Adjusting the mean nearest-neighbour distance of Si (diamond) by pressure

For Si (diamond), the task is to locate the pressure that gives a mean nearest-neighbour distance of 2.3255 Å, with a tolerance of 0.0020 Å. The runs are done with PET-MAD-S 1.6 in UPET. It is worth keeping in mind that the runs are limited to a fixed set of settings, namely 0, 1.5, 3, 4.5 and 6 GPa.

Our first run is at 0 GPa. It gives 2.3577 Å. Our current result is too high. We know from physics that pressure usually brings the atoms closer together. This points to 1.5 GPa as the next setting, and the calculation gives 2.3447 Å. The change was in the right direction, yet too small. Going further, to 3 GPa, gives 2.3326 Å. Drawing a straight line through the last two results, we expect the target near 3.9 GPa. We run the closest available setting, 4.5 GPa, and obtain 2.3215 Å. Since 3 GPa and 4.5 GPa are adjacent settings and the target of 2.3255 Å lies between their results, the search cannot be refined any further. Neither result is within the tolerance. We report 4.5 GPa as the closer one, with 2.3215 Å. Drawing a straight line between the two results, the target would be reached at about 4.0 GPa.